# Adjusting the band gap of YAlO3 (R-3c) by varying the biaxial strain in the (0001) plane

To determine the biaxial strain in the (0001) plane at which YAlO3 (R-3c) attains a band gap of 4.89 eV, within 0.04 eV, a series of LDA (VWN) calculations was carried out in FLEUR MaX-R8.1. The crystal structures used in these calculations had previously been relaxed with PBE. Only the settings -1.5, 0, +1.5 and +3 % can be examined, as the runs are restricted to these values.

The first calculation, at 0 %, gives 4.97 eV. The value is too high, but the direction of the required change is not yet known. A calculation at +1.5 % gives 4.78 eV. The search thus closes without a match. The results at 0 % and +1.5 % lie on either side of the target of 4.89 eV, with 0 % the nearer at 4.97 eV, but neither is within the tolerance. Joining the two results by a straight line puts the target at approximately +0.6 %.